Candidates for a given elastic constant C12 from crystals with the zinc-blende structure

This search covers 9 crystals with the zinc-blende structure. The target is an elastic constant C12 of 31.4 GPa, within 5.0 GPa. optB86b-vdW calculations in VASP are run for one candidate at a time.

For each candidate, the mean nearest-neighbour distance is already available from earlier calculations. These values are collected in the following table.

| candidate | mean nearest-neighbour distance (Å) |
|---|---|
| TaC | 2.0865 |
| CdTe | 2.8388 |
| AlP | 2.3767 |
| GaN | 1.9574 |
| InAs | 2.6603 |
| AlAs | 2.4721 |
| GaAs | 2.4706 |
| AlSb | 2.6850 |
| AlN | 1.9006 |

Within crystals with the zinc-blende structure, the mean nearest-neighbour distances and elastic constants C12 from earlier results mostly move in opposite directions. A larger mean nearest-neighbour distance thus points to a lower elastic constant C12. This guides which candidate is tried next. The calculation for TaC comes first. It yields 181.9 GPa. Too high, so we move to a larger mean nearest-neighbour distance. The candidate is CdTe, at 2.8388 Å. The calculation yields 33.7 GPa. This crystal fulfils the target of 31.4 GPa. The search is complete.